## Share of Mo replaced by Ta as a control on the distance to the site's neighbours of Ti2Mo5 (Fmmm)

The study seeks the share of Mo replaced by Ta at which Ti2Mo5 (Fmmm) has a distance to the site's neighbours of 2.803 Å, within 0.004 Å. We run MACE-MPA-0 in MACE 0.3.16 to find it. Runs are available at 0, 5, 10 and 20 % and at no other setting.

A first calculation at 0 % gives 2.747 Å. Because the first run sits at an extreme setting and falls short of the target, every remaining candidate lies on one side of it. The next run uses 5 % and yields 2.783 Å.

Drawing a straight line through the last two results places the target near 7.8 %. We take 10 %, the nearest setting we can use, and obtain 2.801 Å. With this the search reaches 2.803 Å within the tolerance and stops.